Among 11 films with (100) faces, one with an electron affinity of 1.752 eV (tolerance 0.100 eV) is sought. Candidates are calculated one by one using PBEsol in GPAW.

Table of band gaps for all candidates, taken from earlier calculations:

\begin{tabular}{lrrr}
\hline
candidate & crystal structure & film & band gap (eV) \\
\hline
Zn5SeS4(100) & Imm2 & 7.7 Å & 2.35 \\
Hf3Se2O4(100) & – & 8 Å, Se at the surface & 0.78 \\
Bi2Se2O(100) & P4/nmm & 8.1 Å & 0.77 \\
InAlN2(100) & Pna2\_1 & 11.4 Å & 1.00 \\
Si3GeC2(100) & Imm2 & 9.6 Å & 0.56 \\
Cu2GeSe2S(100) & Cmc2\_1 & 5.8 Å & 0.65 \\
Cs5Sr2Sb3(100) & I4/mmm & 11.7 Å & 0.19 \\
CsCNO(100) & Pnma & 11.7 Å & 4.40 \\
In2CuAgS4(100) & I-4 & 5.6 Å & 0.87 \\
Mg5ZnO6(100) & C2/m & 19.0 Å & 3.18 \\
MgCu2O3(100) & Pmmn & 4.0 Å & 0.22 \\
\hline
\end{tabular}

For films with (100) faces, earlier results link a larger band gap to a mostly smaller electron affinity. The next candidate is chosen on that basis.

First candidate: MgCu2O3(100). Calculated electron affinity: 5.060 eV. Above target. The next candidate, Mg5ZnO6(100), has a larger band gap of 3.18 eV and returns 1.805 eV. Mg5ZnO6(100) gives 1.805 eV, which is within tolerance. The search is complete after two runs.